The question is at which pressure the density of Cu2ClF (P4/mmm) reaches 5.59 g/cm³, within 0.03 g/cm³. I answered it with r2SCAN calculations in VASP. The set of possible settings is fixed: 0, 2, 4 and 8 GPa.

The first run, at 0 GPa, gives 5.44 g/cm³.

So far the value is too low. The next setting follows from the fact that pressure raises the density, which points to 2 GPa. Its result is 5.59 g/cm³.

That result is within the tolerance of the target, which ends the search.